### Locating a chosen longitudinal speed of sound among crystals of three elements

The search concerns 11 crystals of three elements, and the goal is a longitudinal speed of sound of 5.0 km/s, within 0.2 km/s. With PBE+D3(BJ) in VASP, the candidates are calculated one at a time.

Each candidate has a volume per atom known from earlier calculations. These values appear in the following table.

| candidate | structure | volume per atom (Å³) |
|---|---|---|
| LiMgF3 | cubic perovskite | 11.6 |
| Sb4Te3Se3 | P2/m | 28.9 |
| Mg2AsI | R3m | 30.6 |
| KNbCl6 | F-43m | 29.5 |
| ZnHgS2 | P3m1 | 22.5 |
| CuSnO2 | I4mm | 15.7 |
| KMgF3 | cubic perovskite | 12.9 |
| YAlO3 | P3m1 | 12.0 |
| Zn3SeS2 | C222 | 18.5 |
| Au4BrCl3 | Imm2 | 25.5 |
| MgAgF3 | cubic perovskite | 12.2 |

Earlier results for crystals of three elements show that those with a larger volume per atom mostly have a lower longitudinal speed of sound. This trend guides the choice of candidates. For KMgF3, the first candidate, the calculation gives 6.6 km/s. The result lies above the target. The next candidate therefore has a larger volume per atom, namely Zn3SeS2 at 18.5 Å³, and gives 5.1 km/s. The crystal sought is therefore this one, found within the tolerance of the target after two runs.